We want the isotropic strain that brings the pressure of ZnTe (zinc blende) to 3.01 GPa. A deviation of up to 0.08 GPa is accepted. The runs use PBE, in the unnamed plane-wave code. Only a fixed set of settings is allowed: -2.09, -1.97, -1.38 and +1.34 %.

The first run is at +1.34 %. It gives -1.57 GPa.

The result so far is too low. Physics gives a guide here: compressing the lattice raises the pressure. Following it, we choose -1.38 % and obtain 1.99 GPa.

A linear estimate from the last two points puts the target near -2.16 %. We run at -2.09 %, the closest setting on offer, and get 3.18 GPa.

From the last two runs, a linear estimate gives roughly -1.99 %. The closest setting we can use is -1.97 %. There the value is 2.97 GPa.

This meets the target of 3.01 GPa. We stop here.